### Which of the crystals of space group C2 has the wanted band gap

We look for a crystal among 8 crystals of space group C2 with a band gap of 0.485 eV. A deviation of up to 0.030 eV is accepted. Each candidate is calculated separately with Quantum ESPRESSO at the PBE+D3(BJ) level. Earlier calculations cover the volume per atom of each candidate. The values are collected in this table.

```
candidate	volume per atom (Å³)
SiGeAs2Cl2	29.34
TeSe11	24.98
AlB5P3N3	14.50
AlB5Sb3N3	18.31
AlB5As3N3	15.80
CdSi2SnO7	12.12
CdSi2PbO7	12.76
Se2S	23.79
```

In earlier results for crystals of space group C2, candidates whose volume per atom is larger mostly have a band gap that is smaller. We rely on this when choosing.

For CdSi2PbO7, the first candidate, we get 1.266 eV. This is too high. So we pick a crystal with a larger volume per atom: AlB5Sb3N3, at 18.31 Å³. It gives 0.496 eV. The result is close enough to the target. So this crystal is the one we wanted.